### Ti (hcp): volume per atom controlled by biaxial strain in the (0001) plane

For Ti (hcp), the biaxial strain in the (0001) plane is sought at which the volume per atom equals 17.80 Å³ within 0.03 Å³. All runs use MEAM in LAMMPS 22 Jul 2025. Of all possible settings, only -1.6, -0.8, 0, +0.8 and +1.6 % are covered by calculations.

At 0 %, the starting point, the result is 17.61 Å³. So far the result is too low, and stretching a crystal usually gives it more volume. The search therefore moves to +0.8 %, which gives 17.78 Å³. With that, the result lies within the tolerance, and the search stops after two runs.